### Searching crystals that contain tellurium for a target band gap

The question here is which of 9 crystals that contain tellurium has a band gap of 5.0 eV, within 0.2 eV, with the band gap calculated for one candidate at a time at the G0W0@PBE level in VASP. Structural relaxation preceded the calculations and was performed with PBE.

For all candidates the mean atomic mass is available in advance, as the following table shows.

\begin{tabular}{lrr}
\hline
candidate & structure & mean atomic mass (u) \\
\hline
Mg2TeS & P-6m2 & 52 \\
TeO3 & R-3c & 44 \\
RbSrLaTeO6 & F-43m & 54 \\
Ba2TeO & R-3m & 105 \\
Zn4TeSeS2 & P3m1 & 67 \\
Li2ZrTeO6 & R3 & 33 \\
ZnTe & P6\_222 & 96 \\
ZnCdTeSe & Pmm2 & 96 \\
WTeO6 & R-3 & 51 \\
\hline
\end{tabular}

The choice of candidates was guided by earlier results for crystals that contain tellurium, in which a higher mean atomic mass is mostly accompanied by a smaller band gap.

Zn4TeSeS2 is taken as the first candidate and yields 1.0 eV.

Because the last value is too low, Li2ZrTeO6 is chosen next for its lower mean atomic mass of 33 u, yielding 4.9 eV.

As this result meets the target within the tolerance, this crystal is the one being looked for, and the search was complete after two runs.